Volume per atom of Ag5PS4Cl2 (Amm2) as a function of strain along [001] under uniaxial stress

The target is a volume per atom of 20.682 Å³ for Ag5PS4Cl2 (Amm2), within 0.007 Å³. To find the strain along [001] under uniaxial stress that gives it, runs with PET-OMAD-S in UPET 0.3.1 were made. Runs are restricted to 0, +1, +2 and +3 %, and no intermediate settings can be computed.

A first run at 0 % results in 20.548 Å³. So far the value is too low. Since stretching a crystal usually gives it more volume, the next setting lies on the side that corrects this, and +1 % gives 20.601 Å³. The last step went the right way but not far enough, so the next run is at +2 %, further on. It gives 20.642 Å³. According to a straight line through the last two runs, about +3.0 % should meet the target. The run at +3 %, the closest setting, gives 20.684 Å³. The target of 20.682 Å³ is met within the tolerance, and no further runs are needed.